Take CeO2 (fluorite). Which biaxial strain in the (001) plane gives it an electronic permittivity of 7.806, to within 0.005? We'll find out by running PBEsol in VASP. We can't pick any setting we like. We can run at -1, -0.5, 0, +0.5 and +1 %, and only there.

We start at 0 %. That gives 7.819.

The value is too high. To see which way it moves, we need a second run. At -0.5 % it's 7.792. So the search ends without a match. The target is 7.806. It sits between -0.5 % and 0 %. There is no setting between those two. The best we have is 0 %, which gives 7.819. A linear estimate puts the target at about -0.24 %.